The task is to find, among 8 crystals that contain iron, a crystal whose maximum atomic spin moment is 0.878 μB. A deviation of 0.070 μB is allowed. The calculations use TPSS in VASP 6.6.1, one crystal after another. The structures used here come from an earlier relaxation with LDA. The table lists the density of states near the Fermi level for each candidate. These values come from earlier calculations.

```json
[
  {"candidate": "Fe3Co", "structure": "Cmmm", "DOS within 0.2 eV of the Fermi level (states/eV per atom)": 0.864},
  {"candidate": "CrFePd6", "structure": "I4mm", "DOS within 0.2 eV of the Fermi level (states/eV per atom)": 0.888},
  {"candidate": "SrHfFe2O6", "structure": "P4/mmm", "DOS within 0.2 eV of the Fermi level (states/eV per atom)": 0.477},
  {"candidate": "SrZrFe2O6", "structure": "P4/mmm", "DOS within 0.2 eV of the Fermi level (states/eV per atom)": 0.501},
  {"candidate": "TiFeNiRe", "structure": "P4mm", "DOS within 0.2 eV of the Fermi level (states/eV per atom)": 1.114},
  {"candidate": "FeHS2", "structure": "Pnnm", "DOS within 0.2 eV of the Fermi level (states/eV per atom)": 0.284},
  {"candidate": "FeHO2", "structure": "Pmn2_1", "DOS within 0.2 eV of the Fermi level (states/eV per atom)": 0.255},
  {"candidate": "FeHSe2", "structure": "Pnnm", "DOS within 0.2 eV of the Fermi level (states/eV per atom)": 0.290}
]
```

Earlier results for crystals that contain iron show that those with a higher density of states near the Fermi level mostly have a larger maximum atomic spin moment. We use this to choose the next candidate.

The search begins with FeHSe2, which gives 0.689 μB. The result lies below the target. So we turn to SrHfFe2O6, which has a higher density of states near the Fermi level of 0.477 states/eV per atom. Its value is 0.945 μB. This matches the target of 0.878 μB, so this crystal is the answer.